# PdTe2 (CdI2 type): locating the biaxial strain in the (0001) plane that yields a chosen c-axis phonon-limited resistivity at 300 K

Target for this series: a c-axis phonon-limited resistivity at 300 K of 19.7 μΩ cm for PdTe2 (CdI2 type), within 0.1 μΩ cm, by adjusting the biaxial strain in the (0001) plane. Calculations are done with PBEsol in the unnamed code. Only the settings -0.8, 0, +0.8 and +1.6 % were available for the calculations.

Starting at 0 %, the calculation yielded 20.4 μΩ cm.

As the value is too high and the direction is not yet known, a second point was calculated at −0.8 %. The result was 19.8 μΩ cm. The target is thus met within the tolerance, and the search concludes.